The question is this. At what share of S replaced by Se does the density of AlInS3 (R32) reach 4.3 g/cm³, within 0.1 g/cm³? We answer it with PET-MAD-S 1.6 calculations in UPET. Calculations can be run at 0, 16.7, 50, 83.3 and 100 %, and at no other setting.

At 83.3 %, the starting point, the value is 5.2 g/cm³.

That is too high. A second point is needed to see the trend. At 16.7 % the value is 4.3 g/cm³. This is within the tolerance, so the search ends.